### Search over biaxial strain in the (100) plane for a set mean nearest-neighbour distance of HfTiNb2C4 (C2/m)

At what biaxial strain in the (100) plane does the mean nearest-neighbour distance of HfTiNb2C4 (C2/m) reach 2.215 Å, within 0.001 Å? To be settled by MACE-MPA-0 calculations in MACE 0.3.16. We are restricted to -1.5, -1, -0.5 and 0 %. Any other setting cannot be run.

Starting at -1.5 % gives 2.211 Å. The result is too low, and stretching a crystal usually moves its atoms apart. Moved to -0.5 % accordingly, which gives 2.217 Å. A straight line through the last two runs reaches the target at about -0.83 %. Nearest available setting is -1 %, which gives 2.214 Å. Inside the tolerance, so search finished. Total: three runs.

Each of the runs above appears in the following table, in chronological order.

```
strain (%)  mean nearest-neighbour distance (Å)
-1.5                                      2.211
-0.5                                      2.217
-1                                        2.214
```